Screening crystals of space group R3m by bulk modulus

Which of 10 crystals of space group R3m has a bulk modulus of 72.1 GPa, within 7.0 GPa? We calculate the bulk modulus one candidate at a time with PET-MAD-S 1.6 in UPET 0.3.1.

Earlier calculations give the mean nearest-neighbour distance of each candidate, as the following table lists.

```
candidate,mean nearest-neighbour distance (Å)
Al7Sb5As2,2.583
Cd2Hg5S7,2.559
ZrHfN2,2.117
AlIn4As2P3,2.518
Hg3Pt2Sn,2.758
ZrSi3GeSnN8,1.910
GaIn3SbP3,2.499
TiTa3C3,2.166
GaIn4As2P3,2.530
Re3MoTe4S4,2.492
```

For crystals of space group R3m, earlier results link a larger mean nearest-neighbour distance mostly to a lower bulk modulus. We pick candidates with this in mind.

A first calculation for ZrHfN2 yields 183.1 GPa. Too high, so we turn to a larger mean nearest-neighbour distance and pick GaIn3SbP3 (2.499 Å). The result is 60.6 GPa. Fitting a straight line to the last two results places the target at a mean nearest-neighbour distance of about 2.463 Å. Re3MoTe4S4, at 2.492 Å, is the closest of those left, and its result is 70.0 GPa. With this the target 72.1 GPa is reached, and this crystal is our answer. The search uses three runs.